Out of 13 crystals that contain indium, which one has a minimum direct gap of 2.60 eV within 0.09 eV? Candidates are calculated one at a time with PBE in ABINIT 10.8.3 to answer this. Before these calculations, all structures had been relaxed with LDA. The table below gives the mean atomic mass of each candidate, which is already available.

```
candidate           mean atomic mass (u)
ScInSe3 (P6_3/mmc)                 79.34
In3AsP2 (P6_3mc)                   80.22
LuInN2 (P3m1)                      79.45
Al2Ga2InN5 (R3m)                   37.83
InGaZnO4 (R3m)                     44.85
AlGa2InSb4 (Cm)                    96.04
ScInO3 (P6_3/mmc)                  41.55
GaInN2 (P3m1)                      53.14
ScInN2 (P3m1)                      46.95
ZnAlInO4 (R3m)                     38.74
Al2InSb2As (I-4m2)                 81.20
YInN2 (P3m1)                       57.94
ScZnInO4 (R3m)                     41.31
```

Earlier results for crystals that contain indium show that those with a higher mean atomic mass mostly have a smaller minimum direct gap, which helps guide the choice of the next candidate.

1. ScInN2 was calculated first and gives a minimum direct gap of 1.62 eV.
2. Being too low, this calls for a candidate with a mean atomic mass that is lower. Al2Ga2InN5, at 37.83 u, gives 2.54 eV.

This crystal fits the requirement, so no further candidates need to be checked.